Using MACE-MPA-0 in MACE 0.3.16, I searched for the biaxial strain in the (111) plane that brings the volume per atom of FeNi6Pt (Fm-3m) to 12.103 Å³, within 0.030 Å³. The settings are limited to -2, -1, 0, +1 and +2 %, so any run has to use one of them.

I began with a run at 0 % and got 11.773 Å³. The value so far is too low. Since stretching a crystal usually gives it more volume, I moved to +2 %, which gave 12.091 Å³. Since this lies within the tolerance, no further runs were needed. The search took two runs in total.